The aim is to find, among 10 crystals that contain molybdenum, one with a density of 11.387 g/cm³, to within 0.200 g/cm³. The density is calculated with PET-OMat-S in UPET, one candidate at a time. The table gives the known mean atomic mass for every candidate.

```
candidate    structure  mean atomic mass (u)
Ti3Al2Mo3C4       P3m1                    44
Co2MoGe        Heusler                    72
TiMoN             Cmmm                    53
Fe2Mo         P6_3/mmc                    69
Ta4NbMo3C6          Pm                    84
HfTi2MoO8         P422                    42
TaNbMo2C2         P3m1                    82
TiTaAlMo         F-43m                    88
IrMoSiGe          Pmm2                    97
Co4Ni5Mo3       P4/mmm                    68
```

Among crystals that contain molybdenum, a higher mean atomic mass has mostly gone with a higher density in earlier results. The choice follows this.

Candidate one is TaNbMo2C2: 10.162 g/cm³.

Too low, so the search moves to a higher mean atomic mass and takes IrMoSiGe, with 97 u. The result is 11.288 g/cm³.

The search ends with this crystal, which meets the target after two runs.